Using VASP with PBE, we search for the pressure at which the lattice parameter a of MoTe2O9 (P4/mmm) comes to 3.775 Å within 0.003 Å. The choice is restricted to the settings 0, 2.5, 5 and 7.5 GPa, since runs are possible at these values only.

The first run, at 0 GPa, gives 3.829 Å. So far the value is too high. Since pressure usually shortens the lattice parameters, the next run moves to the side that this points to, with 2.5 GPa, and gives 3.810 Å. From a linear estimate based on the last two runs, the target lies at about 7.1 GPa. Running at 7.5 GPa, the nearest available setting, yields 3.775 Å. This is close enough to the target of 3.775 Å, within the tolerance, and the search ends after three runs.